Task: tune the share of Sc replaced by Al until ScN (rock salt) has a lattice parameter a of 4.1920 Å, within 0.0200 Å. All runs are r2SCAN+rVV10 in VASP. The available settings are limited to 0, 25, 50, 75 and 100 %, and the answer must be sought among these.

At 50 % the first run comes out at 4.3105 Å. Too high so far. To see which direction helps, a second run at 25 %: 4.4143 Å.

Drawing a straight line through the last two points puts the target near 79 %. So next is 75 %: 4.1854 Å. That matches 4.1920 Å within the tolerance. Search finished.